The question addressed here is at which strain along [001] under uniaxial stress the volume per atom of LiCl (rock salt) reaches 16.081 Å³, within 0.010 Å³, and calculations with VASP at the PBEsol level are used to answer it. Only the settings -1.6, -0.8, 0, +0.8 and +1.6 % are accessible to the calculations, which restricts the comparison to these points.

A calculation at +0.8 % provides the starting value of 16.269 Å³. The result so far was too high, and since stretching a crystal usually gives it more volume, the next run used 0 %, which gave 16.202 Å³. On a linear estimate the target lies at about -1.44 %, and at -1.6 %, the nearest setting available, one obtains 16.074 Å³. This lies within the tolerance, and the search ended there.